For NaMgAs (P4/nmm), the biaxial strain in the (001) plane is sought at which the band gap equals 1.945 eV to within 0.007 eV. The calculations use G0W0@PBE in VASP. Before these calculations, the structures were relaxed with PBEsol, which is not the method used here. Runs may be made at -2, -1, 0, +1 and +2 %. No other settings are possible.

At 0 %, the first calculation yields 1.882 eV. This is too low. One run does not show which direction to take, so a second run is made at +2 %. It gives 1.799 eV.

The change moved away from the target. A run on the other side, at −1 %, gives 1.918 eV. A linear estimate through the two latest runs gives about −1.7 %. The run at the nearest setting, −2 %, yields 1.943 eV. This agrees with the target of 1.945 eV within the tolerance. The search stops.